For NbCo6Mo (P-6m2), I look for the strain along [11-20] under uniaxial stress at which the mean nearest-neighbour distance comes to 2.44 Å, within 0.01 Å, using PET-OMat-S in UPET. Keep in mind that the setup allows -3.6, -2.4, -1.2 and 0 % and nothing else.

My first run is at -2.4 %. It gives 2.46 Å. The value so far is too high. Since stretching a crystal usually moves its atoms apart, I move to -3.6 %, which gives 2.44 Å. That is within the tolerance, and the search stops here.